Finding a crystal with a wanted surface energy among films that contain gallium

This search goes through 13 films that contain gallium to find one with a surface energy of 0.64 J/m², within 0.08 J/m². The surface energy is calculated with SevenNet-l3i5 in SevenNet 0.13.0, one candidate at a time. Earlier calculations give the mean nearest-neighbour distance of each candidate, listed in the table below.

| candidate | crystal structure | film | mean nearest-neighbour distance (Å) |
|---|---|---|---|
| Al2GaAs2P(11-20) | P3m1 | 4.0 Å | 2.3767 |
| GaInBi2(001) | P4_2/nmc | 19.7 Å | 3.0141 |
| AlGa2As2P(010) | Cm | 7.9 Å | 2.3864 |
| Sc4AlGaN6(010) | C2/m | 13.8 Å | 2.1145 |
| Li2AlGa2As(11-20) | P3m1 | 8.5 Å | 2.6228 |
| TaGaO4(001) | P2/c | 7.4 Å | 1.9198 |
| ZrGa3(100) | I4/mmm | 7.8 Å | 2.7623 |
| GaMo4Se8(001) | F-43m | 10.1 Å | 2.4745 |
| AlGa2In2As5(11-20) | R3m | 4.2 Å | 2.4808 |
| AlGa2Sb2As(11-20) | P3m1 | 8.5 Å | 2.5638 |
| Ga2Ge2O7(001) | C2/c | 4.6 Å | 1.7707 |
| Al4GaAs5(11-20) | R3m | 4.1 Å | 2.4358 |
| Al5GaN6(10-10) | P31m | 4.7 Å | 1.8423 |

Since earlier results for films that contain gallium show that a larger mean nearest-neighbour distance mostly comes with a lower surface energy, the mean nearest-neighbour distance gives us a hint about where to look.

1. We begin with AlGa2In2As5(11-20). Its calculated surface energy is 0.41 J/m².
2. This is too low, so a crystal with a smaller mean nearest-neighbour distance is taken next: AlGa2As2P(010), with 2.3864 Å. It gives 0.66 J/m².

This crystal matches the target, which ends the search after two runs.